Calculations with rSCAN, carried out in GPAW, were used to determine the pressure at which the density of SrSe (rock salt) equals 4.833 g/cm³ within 0.020 g/cm³. Results exist for the settings 0, 1, 2 and 4 GPa only. Intermediate settings were not computed.

Starting at 0 GPa, the value obtained is 4.490 g/cm³. As pressure raises the density, and the value obtained so far was too low, the search continued with 2 GPa. The result was 4.676 g/cm³.

A straight line through the last two runs reaches the target at about 3.7 GPa. The nearest available setting is 4 GPa, which gives 4.841 g/cm³. With 4.841 g/cm³ at 4 GPa, the target of 4.833 g/cm³ is met. In total, three runs were required.